### Selecting from crystals of space group I4/m that contain oxygen by density

One at a time, 13 crystals of space group I4/m that contain oxygen are calculated with PBEsol in VASP until one has a density of 7.136 g/cm³, within 0.100 g/cm³.

The candidates and their known mean atomic mass are as follows:

```
candidate	mean atomic mass (u)
ScAlBi2O6	58.59
Sr2ScNbO6	40.91
Li4MoO4	20.86
Ba2CaMoO6	50.67
Sr2NiSO6	36.20
HfRuPb2O6	79.00
ZrSnPb2O6	72.03
TiSnPb2O6	67.70
Ba2WPbO6	76.17
La2AlBiO6	60.98
Sr2CaWO6	49.52
La2ReO5	68.00
MgMoPb2O6	63.06
```

For crystals of space group I4/m that contain oxygen, earlier results link a higher mean atomic mass to a higher density in most cases, which guides the choice of candidate. The first candidate is MgMoPb2O6, with a density of 8.414 g/cm³. This is more than the target, which points toward a lower mean atomic mass. Ba2CaMoO6, with 50.67 u, gives 5.809 g/cm³. Linear estimate from the last two results: a mean atomic mass of about 56.98 u. Next is ScAlBi2O6, nearest at 58.59 u, giving 8.296 g/cm³. After three runs, the search ends without a match. The mean atomic mass sought lies between 50.67 u and 58.59 u, and none of the remaining candidates has a value there. The nearest was ScAlBi2O6's, at 8.296 g/cm³.